Matching a target density in B5As2P3 (R3m) by varying the biaxial strain in the (0001) plane

Which biaxial strain in the (0001) plane gives B5As2P3 (R3m) a density of 3.780 g/cm³, within 0.010 g/cm³? To find out, we ran PBEsol calculations in VASP at several settings. Only the settings 0, +1, +2 and +3 % were available for the runs.

At 0 %, the starting point, the result is 3.983 g/cm³. With the value too high, the choice of the next setting follows from the fact that stretching a crystal usually lowers its density. Accordingly, +2 % is tried next, and it yields 3.847 g/cm³.

A straight line through the last two runs reaches the target at about +3.0 %. The nearest available setting is +3 %, which gives 3.780 g/cm³. The search is therefore complete after three runs.

All runs discussed so far are summarized in the following table, listed in the sequence in which they were carried out.

```
strain (%),density (g/cm³)
0,3.983
2,3.847
3,3.780
```